The task is to find the biaxial strain in the (001) plane at which Hf2TiSiO8 (Cmm2) has a minimum direct gap of 2.163 eV, within 0.005 eV. For this, calculations are made with PBEsol in Quantum ESPRESSO 7.5. Calculations can be run only at the following settings: -3, -2, -1 and 0 %.

First, the calculation is run at 0 %, giving 2.152 eV. The first run was made at an end of the range, and the value obtained was too low. Only the settings on one side therefore remain, so -2 % is tried next. It gives 2.216 eV. The target lies between the results at -2 % and 0 %, so the next run is made at -1 %, between the two. It gives 2.178 eV. Settings -1 % and 0 % are neighbours, and their results enclose the target, 2.163 eV. Neither of them is close enough, so the search ends without a match. The best result, 2.152 eV, is given by 0 %. By linear interpolation, the target would be reached at about -0.4 %.